Using PBEsol in Quantum ESPRESSO 7.5, we calculated the mean nearest-neighbour distance of one candidate at a time, looking among 12 crystals that contain mercury for a value of 2.011 Å within 0.030 Å. Before any runs were made, the mean atomic mass of every candidate was available, and the table listed it.

| candidate | structure | mean atomic mass (u) |
|---|---|---|
| Mg3HgTe4 | P-43m | 98 |
| Ga2HgS4 | I-4 | 67 |
| Hg2S | Pn-3m | 144 |
| Cd10Hg2Te10SeS | P1 | 121 |
| MgCdHgS3 | P3m1 | 72 |
| CaHgBi | half-Heusler | 150 |
| La3CdHg2 | P-3m1 | 155 |
| HgGeO3 | R-3c | 64 |
| Zn2CdHgTe4 | P3m1 | 119 |
| Ba2MnHgO4 | P4/mmm | 74 |
| HgTe | P3_221 | 164 |
| Zn6HgPbS8 | P3m1 | 66 |

Among crystals that contain mercury, earlier results showed that the mean nearest-neighbour distance was mostly larger where the mean atomic mass was higher. The search followed this trend. For the first candidate, HgTe, the calculation gave 2.745 Å. The last value exceeded the target, so Ba2MnHgO4, with its lower mean atomic mass of 74 u, was calculated next, giving 2.242 Å. Being too high, the result led to the choice of HgGeO3, a crystal with a lower mean atomic mass of 64 u, which yielded 1.994 Å. This crystal fell within the tolerance, so the search was complete after three runs.